Question: at which biaxial strain in the (0001) plane does the band gap of HfS2 (CdI2 type) reach 1.81 eV, within 0.01 eV? Calculations with G0W0@PBE in ABINIT answer it. The calculations use structures relaxed beforehand with PBE+D3(BJ). Runs are available only at -1, -0.5, 0, +0.5 and +1 %.

The search starts at 0 %. The result is 1.77 eV. Too low. A second run at +1 % shows which way to go. It gives 1.85 eV. A linear estimate from the last two runs puts the target at about +0.50 %. The next run is at +0.5 %, the nearest setting. Result: 1.81 eV. That is close enough to 1.81 eV. Search done after three runs.